Among 11 crystals that contain molybdenum, one with a formation energy of −0.263 eV/atom ± 0.050 eV/atom is to be found. PET-OMAD-S calculations in UPET 0.3.1 are made for one candidate at a time.

The mean nearest-neighbour distance of each candidate, known from earlier calculations, is listed in the table below.

| candidate | structure | mean nearest-neighbour distance (Å) |
|---|---|---|
| TaRuWMo | F-43m | 2.7166 |
| WMo | P4/nmm | 2.7187 |
| Hf2NbMoN4 | P-6m2 | 2.1930 |
| WMo3N4 | C2/m | 2.1518 |
| Ti3Mo5CN7 | Cm | 2.1303 |
| TiMoCN | P4/mmm | 2.1196 |
| ZrMoGe2 | R-3m | 2.5839 |
| Ta5MoN6 | Pmm2 | 2.2012 |
| ZrTiMoN3 | I4mm | 2.1064 |
| TaWMoP3 | P-6m2 | 2.4575 |
| Zr2MoC2N | P3m1 | 2.2339 |

Previous calculations on crystals that contain molybdenum mostly show a higher formation energy for those with a larger mean nearest-neighbour distance. The search was guided accordingly. A first calculation for Zr2MoC2N yields −0.878 eV/atom. Too low a value is found, so the search moves to a larger mean nearest-neighbour distance. For ZrMoGe2, with 2.5839 Å, −0.232 eV/atom is obtained. The search is complete at this point. The crystal sought is this one, found after two runs.